Finding the shear strain between [1-100] and [11-20] that gives ZnCdHgS3 (P3m1) the minimum direct gap we want

The question here is simple: which shear strain between [1-100] and [11-20] gives ZnCdHgS3 (P3m1) a minimum direct gap of 0.43 eV, to within 0.01 eV? We answer it step by step with PBEsol calculations in GPAW. We are limited to a fixed set of settings here, namely 0, +2.25, +4.5 and +6.75 %, so no other values can be chosen.

Our first calculation is at 0 %. The result is 0.51 eV.

Our first run sat at one end of the range of settings, and the value it gave was too high. The only way forward is towards the other end, so we try +4.5 % next and obtain 0.43 eV. This is within the tolerance, so the search ends here.